The pressure that gives AlS (P6_3/mmc) a chosen band gap

The task is to find a pressure for AlS (P6_3/mmc). At that pressure, the band gap should be 1.38 eV, within 0.02 eV. Calculations with rVV10 in Quantum ESPRESSO 7.5 answer this. The settings at which a calculation may be performed are restricted to 0, 1.5, 3 and 6 GPa.

The search begins at 0 GPa. There the value is 1.52 eV. The first run used a setting at one end of the range. Its result was too high. Only settings on one side remain. The next run uses 1.5 GPa. It gives 1.37 eV. This is within the tolerance. The search ends here. Exactly 1.38 eV lies at about 1.40 GPa. This follows from interpolating between the runs.